The question is at which strain along [110] under uniaxial stress the band gap of Si4GeC5 (I-4) reaches 1.168 eV, within 0.030 eV. I answer it with LDA calculations in CP2K. The available runs cover -3, -2, -1 and 0 %, with nothing in between.

I start at 0 % and get 1.477 eV.

The first run was made at an extreme of the available settings, and the value obtained was too high. Only the settings on one side therefore remain, and -2 % is taken next. It gives 1.226 eV.

That is the right direction, but not yet far enough. At -3 %, further on, I get 1.082 eV.

Although 1.168 eV falls between the results for the neighbouring settings -3 % and -2 %, neither of them comes within the tolerance, so the search ends without a match. Of the two, -2 % comes closest with 1.226 eV, and interpolating linearly between them puts the target near -2.4 %.

For reference, this table collects every run from the text above, in the order in which I ran them.

```
strain (%)  band gap (eV)
0                   1.477
-2                  1.226
-3                  1.082
```